The question here is which pressure brings the density of LaInSb (I4_1md) to 6.65 g/cm³, with a tolerance of 0.01 g/cm³. The runs were done with PBE in VASP. Only the settings 0, 0.5, 1, 1.5 and 2 GPa are available for runs.

The first run, at 1.5 GPa, gives 6.79 g/cm³.

So far the result is too high, and pressure raises the density. That points to 0.5 GPa as the next setting. It gives 6.65 g/cm³. That is within the tolerance, which ends the search after two runs.